### Determination of the pressure that yields a target maximum zone-centre phonon frequency without LO shift in KTaO3 (cubic perovskite)

This section determines the pressure at which the maximum zone-centre phonon frequency without LO shift of KTaO3 (cubic perovskite) equals 566.8 cm⁻¹ to within 6.0 cm⁻¹, using PBEsol calculations in VASP. The available runs are restricted to 0, 5, 10, 15 and 20 GPa, and no intermediate settings can be computed.

The search begins at 15 GPa, where the value is 631.3 cm⁻¹. This exceeds the target. To establish which way the value changes, a second run is made at 20 GPa, with the result 662.1 cm⁻¹. A linear estimate from the last two runs gives about 4.5 GPa. Since 5 GPa is the nearest available setting, it is used next, yielding 566.3 cm⁻¹. The target, 566.8 cm⁻¹, is thus reached within the tolerance after three runs.

A complete record of the runs described above, in the order in which they were made, is given in the following table.

```
pressure (GPa)  max. phonon at Γ, no LO shift (cm⁻¹)
15                                             631.3
20                                             662.1
5                                              566.3
```